We determine the pressure at which the density of ZnCd3S4 (P-43m) reaches 5.19 g/cm³ within 0.02 g/cm³, using LDA calculations in Quantum ESPRESSO. Within this study, simulations are restricted to 0, 1.5, 3, 4.5 and 6 GPa.

Starting from 0 GPa, the result is 4.89 g/cm³. Because pressure raises the density, a result that is too low points to 3 GPa as the next setting. This run gives 5.09 g/cm³. From a straight line through the two latest results, the target lies near 4.5 GPa. We use 4.5 GPa, the closest setting, and obtain 5.18 g/cm³. This value is within the tolerance, and the search stops here after three runs.